The exercise asked at which biaxial strain in the (0001) plane the strain normal to the plane of Zn3TeSeS (P3m1) reached −0.94 %, within 0.09 %. Calculations with PET-OMat-S in UPET were used to answer it. Runs could be carried out only at -1.5, -0.75, +0.75 and +1.5 %, so the search was restricted to these settings.

Starting at −0.75 %, we found 0.47 %. Given a value that was too high, and given that a crystal that is stretched in a plane usually gets thinner across it, the search moved to +1.5 %. The calculation returned −0.90 %. This was within the tolerance of the target, and the search ended after two runs.